This part records a search among 13 crystals that contain cadmium for a density of 5.95 g/cm³, within 0.20 g/cm³. Each candidate was calculated on its own with PBEsol in VASP. The mean atomic mass of each candidate was already known. I list it below.

| candidate | mean atomic mass (u) |
|---|---|
| CdFeIrPb (P4mm) | 141.9 |
| CdHg3Se2S2 (P3m1) | 117.0 |
| CdGe3S4 (R3m) | 57.3 |
| MnZnCd2Te4 (Cm) | 106.9 |
| Zn4Cd3Ag (Im-3m) | 88.3 |
| NaLiCdSiO4 (Pmm2) | 29.3 |
| Mg2CdSeS2 (Cmc2_1) | 50.7 |
| HgCdSe2 (P4/mmm) | 117.7 |
| MgCdSe2 (Pmc2_1) | 73.7 |
| CdSn3O4 (P3m1) | 66.6 |
| Mg2ZnCd4Se7 (R3m) | 79.7 |
| Mg4Cd4Te5Se3 (Pm) | 88.9 |
| CsRbCd8As6 (P2/m) | 97.9 |

Among crystals that contain cadmium, the earlier calculations mostly pair a higher mean atomic mass with a higher density. I applied this rule only to crystals that contain cadmium when choosing the next candidate.

The first candidate was NaLiCdSiO4. Its density came out as 4.46 g/cm³.

The value lies below the target, so I went on to Mg2CdSeS2, whose mean atomic mass is higher (50.7 u). It gave 3.46 g/cm³.

Against the rule of thumb, Mg2CdSeS2 took the value further from the target. The mean atomic mass evidently does not decide everything, but I continued the search. To bring the value up, I turned to a crystal with a higher mean atomic mass. That was Mg2ZnCd4Se7, at 79.7 u, which gave 4.95 g/cm³.

A linear estimate from the last two results points to a mean atomic mass of about 99.2 u. Among those left, CsRbCd8As6 with 97.9 u comes closest, and its result was 6.03 g/cm³.

With this result within the tolerance, the search is over after four runs, and this is the crystal I was after.